We look for the strain along [010] under uniaxial stress that brings the density of FePI (Pmn2_1) to 6.739 g/cm³, with a tolerance of 0.007 g/cm³, using PBEsol calculations in VASP. Calculations are possible at -2, -1, 0, +1 and +2 %, but not at any setting in between.

The first calculation is made at 0 % and gives 6.808 g/cm³. Our value is too high. It is known that stretching a crystal usually lowers its density, so the search continues with +1 %. This gives 6.772 g/cm³. A linear estimate from the last two runs puts the target at about +1.9 %. The nearest setting we can use is +2 %, giving 6.738 g/cm³. That is within the tolerance, so the search finishes after three runs.